For SrS (rock salt), the aim is an electron affinity of 1.689 eV, within 0.007 eV, by adjusting the thickness of a film with (001) faces. Each run is calculated with PBE+D3(BJ) in CP2K. Runs could be performed at 9, 12, 14.9 and 17.9 Å and at no other settings.

The initial run at 12 Å yields 1.647 eV. The value is too low, but one run cannot show the direction. A second run at 14.9 Å gives 1.693 eV. At 14.9 Å, the result of 1.693 eV lies within the tolerance, and the search ends after two runs.